We search 13 crystals that contain cobalt for one with a density of 8.32 g/cm³, within 0.20 g/cm³, and calculate each candidate in turn with LDA in SIESTA.

We start from the mean atomic mass, already known for all candidates:

```
candidate        structure  mean atomic mass (u)
CoWSi2              P4/mmm                 74.74
CoPd2PtSi4              Pm                 72.40
TaAlCo2             P4/mmm                 81.45
Ti2CoCu             P2_1/m                 54.55
Al2Co         antifluorite                 37.63
CoNiSiGe              Pmm2                 54.59
Al3CoNiCu             Cmcm                 43.69
CoCu3                 R-3m                 62.39
CoCuTe4             P2_1/c                105.48
CoAs2                 Pnnm                 69.59
Co2NiPdSi3Ge            Pm                 54.98
FeCo2Pt               P2/m                 92.20
Co4SiGe3                Pm                 60.21
```

For crystals that contain cobalt, earlier results link a higher mean atomic mass to a higher density in most cases, and we pick candidates accordingly.

Our first calculation, for CoWSi2, yields 10.23 g/cm³.

Too high, so we pick Co2NiPdSi3Ge, with a lower mean atomic mass of 54.98 u, and get 7.39 g/cm³.

From the last two points, a straight line gave about 61.45 u for the mean atomic mass at the target. CoCu3, with 62.39 u, was nearest among those left and gave 9.78 g/cm³.

A straight line through the last two results puts the target at a mean atomic mass of about 57.86 u. Of the crystals left, Co4SiGe3 comes nearest, with 60.21 u. It gives 8.26 g/cm³.

The search therefore ends with this crystal as the one we are looking for.